Objective: find the share of In replaced by Al at which the formation energy of In2O3 (C2/m) reaches -2.985 eV/atom within 0.070 eV/atom. Each run is a PBE calculation in Quantum ESPRESSO. Runs are available only at the following settings: 0, 25, 50, 75 and 100 %.

Run 1, at 75 %: -2.563 eV/atom. Result too high. To establish the direction, the next run is at 50 %: -2.249 eV/atom. The opposite direction is required. At 100 %, the value is -2.965 eV/atom. This value lies within the tolerance around the target of -2.985 eV/atom, so the search stops here.